Target: density of In5AsP4 (Imm2) equal to 4.93 g/cm³, tolerance 0.01 g/cm³. Variable: strain along [010] under uniaxial stress. Method: PBE+D4. Program: CP2K 2026.2. Runs are available only at the following settings: -3, -1.5, 0, +1.5 and +3 %.

Starting at +1.5 %, the result is 4.84 g/cm³.

The current result is too low. It is known that stretching a crystal usually lowers its density. Accordingly, -1.5 % is chosen next. Result: 4.90 g/cm³.

A straight line through the last two runs reaches the target at about -3.0 %. The nearest available setting is -3 %, which gives 4.94 g/cm³.

This is within the tolerance, and the search ends.